**Tuning the minimum optical phonon frequency of Ti3Ir (Pm-3n) by strain along [111] under uniaxial stress**

Find the strain along [111] under uniaxial stress at which Ti3Ir (Pm-3n) has a minimum optical phonon frequency of 110 cm⁻¹, within 1 cm⁻¹. The runs use PBE in the unnamed plane-wave code. Only the settings -2.4, -1.6, -0.8 and 0 % can be used for runs.

Start at 0 %: the result is 100 cm⁻¹. Result of the first run: too low, at the end of the range. Hence the search continues on the one remaining side, with -0.8 %, which gives 102 cm⁻¹. The last step went the right way but not far enough, so the next run is at -2.4 %, further on. It gives 117 cm⁻¹. By a straight line through the last two runs, the target lies at about -1.65 %. Running -1.6 %, the closest available, yields 110 cm⁻¹. This is within the tolerance, and the search stops here, after four runs.